The question addressed here is at which pressure the density of Zn3CdTe2Se2 (Pm) equals 5.738 g/cm³ to within 0.006 g/cm³. Calculations with Stillinger-Weber in LAMMPS are used to answer it. The available runs are restricted to the settings 0, 0.5, 1 and 1.5 GPa.

Starting at 0 GPa, the calculation returns 5.613 g/cm³. The last value was too low. Because pressure raises the density, the search continued at 1 GPa, where the value is 5.697 g/cm³. The last two results, joined by a straight line, reach the target at roughly 1.49 GPa. At 1.5 GPa, the nearest available setting, the result is 5.738 g/cm³. This meets the target within the tolerance, and the search is concluded.